Which of 13 films that contain bismuth has a work function of 3.732 eV, within 0.070 eV? The work function is calculated with PBE in VASP, one candidate at a time. Below is the mean nearest-neighbour distance for each candidate, as found in earlier calculations.

```
candidate       crystal structure                    film  mean nearest-neighbour distance (Å)
BiSbTe3(100)                 Immm                   4.6 Å                                 2.83
La4BiSb(100)                 I4mm                   7.0 Å                                 3.32
AuBi2(111)               fluorite                   4.1 Å                                 3.01
AlNiPdBi(100)              Pmn2_1                  12.5 Å                                 2.54
LaBi3(111)             Cu3Au type                   8.7 Å                                 3.41
NaBi(110)                       –  7 Å, Na at the surface                                 3.41
PdBiSb(001)                   P-1                  12.6 Å                                 2.78
Au3Bi(100)                   Pmmn                  11.6 Å                                 2.89
Mn2BiSb(11-20)              P-6m2                   8.4 Å                                 2.75
Al2BiAs(11-20)                R3m                   6.4 Å                                 2.55
Rb2NaBi3(110)                   –  7 Å, Rb at the surface                                 3.45
Mn3Bi2P(10-10)                  –  11 Å, P at the surface                                 2.71
InBi(100)                  P4/nmm                   7.4 Å                                 3.25
```

In earlier results for films that contain bismuth, mean nearest-neighbour distance and work function mostly move in opposite directions. A candidate with a larger mean nearest-neighbour distance is therefore expected to have a smaller work function.

1. For AlNiPdBi(100), the first candidate, the work function comes out as 4.371 eV.
2. Since the value is too high, BiSbTe3(100) is tried next for its larger mean nearest-neighbour distance of 2.83 Å. It gives 3.710 eV.

This is the crystal that was looked for, so the search ends.